**Searching films that contain ruthenium for a crystal with the surface energy I need**

Out of 11 films that contain ruthenium, which one has a surface energy of 1.0 J/m² within 0.1 J/m²? Candidates are calculated one at a time with SevenNet-l3i5 in SevenNet 0.13.0 to answer this. Here are the values of mean nearest-neighbour distance for the candidates, all from earlier calculations:

| candidate | crystal structure | film | mean nearest-neighbour distance (Å) |
|---|---|---|---|
| TiRuO4(100) | Cmmm | 9.7 Å | 1.932 |
| NiRu(101) | P4/mmm | 17.0 Å | 2.558 |
| AlRu3(010) | Immm | 6.5 Å | 2.557 |
| CoNiRu2(110) | Pmmm | 4.2 Å | 2.512 |
| Ru2AsP(010) | Pmc2_1 | 13.0 Å | 2.310 |
| CoRuSiGe(100) | P2_1 | 4.6 Å | 2.421 |
| Ir3RuO8(010) | Cmmm | 9.5 Å | 1.964 |
| V2FeRu(110) | P4/mmm | 6.2 Å | 2.502 |
| NiRuSi2(001) | P2_1 | 13.7 Å | 2.378 |
| TiCuRu2(110) | P4/mmm | 6.5 Å | 2.558 |
| LaRu2Si2(101) | I4/mmm | 3.9 Å | 2.465 |

Since earlier results for films that contain ruthenium show that a larger mean nearest-neighbour distance mostly comes with a higher surface energy, that relation is used to decide which candidate to try.

1. Starting with NiRuSi2(001), the calculation gives 1.5 J/m².
2. Being too high, this calls for a candidate with a mean nearest-neighbour distance that is smaller. Ir3RuO8(010), at 1.964 Å, gives 1.4 J/m².
3. As the result lies above the target, the search continues with TiRuO4(100), where the mean nearest-neighbour distance is smaller at 1.932 Å, and obtains 1.0 J/m².

That matches the target of 1.0 J/m², and the search ends after three runs.